The mean nearest-neighbour distance of 9 crystals that contain oxygen is computed candidate by candidate at the SevenNet-0 level in SevenNet until a value of 1.755 Å within 0.010 Å is obtained.

The candidates are listed below together with their known mean atomic masses.

```
candidate   structure  mean atomic mass (u)
Ti2NbPbO6         R32                  49.2
LiVAsO5          Pnma                  26.6
LuAl3O6            R3                  35.2
Sr2ZrRuO6      P4/mbm                  46.4
SnSiO4           P321                  35.1
Ga2CoO4        spinel                  37.5
SiGeO4             P3                  27.5
MgZn3Cd2O6         C2                  45.1
Cu2PbO2          C2/c                  73.3
```

The choice of candidates is guided by earlier results for crystals that contain oxygen, in which those with a higher mean atomic mass mostly show a larger mean nearest-neighbour distance. For Cu2PbO2, chosen as the starting candidate, the mean nearest-neighbour distance is found to be 1.951 Å. Since this result is too high, a crystal with a lower mean atomic mass is selected next: Ti2NbPbO6, with 49.2 u, which gives 2.047 Å. This result for Ti2NbPbO6 runs counter to the rule of thumb, so the mean atomic mass cannot be the sole determining factor. The search continues with the remaining candidates. As the result is too high, LiVAsO5 is calculated next, its mean atomic mass of 26.6 u being lower. It yields 1.752 Å. The target of 1.755 Å is thus met by this crystal, and no further candidates were examined.